From a set of 10 crystals of three elements, a crystal with a band gap of 2.13 eV, within 0.10 eV, is to be found. For this, EV93 calculations in VASP 6.6.1 are carried out on one candidate after another. The underlying structures are those obtained from an earlier relaxation with r2SCAN. The table below gives the known mean atomic mass of every candidate.

\begin{tabular}{lrr}
\hline
candidate & structure & mean atomic mass (u) \\
\hline
Zn2CdO3 & P3m1 & 48.5 \\
ZnSnO3 & R3c & 46.4 \\
Cu2GeSe3 & Imm2 & 72.8 \\
LiYS2 & I-42d & 40.0 \\
ZnPbSe2 & P4/mmm & 107.6 \\
Zn2CdTe3 & P3m1 & 104.3 \\
W3SeO12 & R-3 & 51.4 \\
Li2GeSe3 & Imm2 & 53.9 \\
Ca3Ta2O8 & R-3m & 46.9 \\
In7Sb2As5 & R3m & 101.6 \\
\hline
\end{tabular}

For crystals of three elements, the band gap is mostly smaller where the mean atomic mass is higher, according to earlier results. This relation informs the selection.

The first calculation concerns Zn2CdTe3. Its band gap comes out at 1.36 eV. The result lies below the target. Moving to a lower mean atomic mass, the next candidate is In7Sb2As5 (101.6 u), which gives 0.00 eV. The result for In7Sb2As5 moved away from the target, contrary to the rule of thumb, which shows that the mean atomic mass is not the only factor. The search continues. Since the value falls short of the target, the next candidate should have a lower mean atomic mass. The calculation for Cu2GeSe3, whose mean atomic mass is 72.8 u, gives 0.00 eV. As the value is too low, a candidate with a lower mean atomic mass is selected, namely LiYS2, with 40.0 u. Its result is 3.45 eV. A linear estimate through the last two points indicates a mean atomic mass of about 52.5 u for the target. The remaining candidate nearest to this is W3SeO12, at 51.4 u, which gives 2.12 eV. This crystal is therefore the one sought, and the search ends here.